### Search among crystals of space group R3m for a given density

This search looks for a density of 9.773 g/cm³, within 0.300 g/cm³, among 10 crystals of space group R3m. Each candidate is calculated in turn, using PBEsol in Quantum ESPRESSO 7.5.

Known mean atomic mass of each candidate:

| candidate | mean atomic mass (u) |
|---|---|
| HfGeO3 | 59.82 |
| Zr2Hf2C3N | 73.68 |
| Al4As3P | 45.46 |
| BaCaCl2F2 | 47.72 |
| ZrHfRu2Sb2 | 119.23 |
| LiAlS2 | 24.51 |
| CdHg3S4 | 105.30 |
| YAsO3 | 42.36 |
| ZnSnTeC | 80.93 |
| BaCaI2F2 | 78.20 |

In earlier results for crystals of space group R3m, the mean atomic mass and the density mostly rise together. A higher mean atomic mass points to a higher density. This guides the search.

First candidate: YAsO3. Result: 4.105 g/cm³. Below the target, so we move to a higher mean atomic mass. ZrHfRu2Sb2 has 119.23 u and gives 9.687 g/cm³. The search is complete. This is the crystal it was looking for.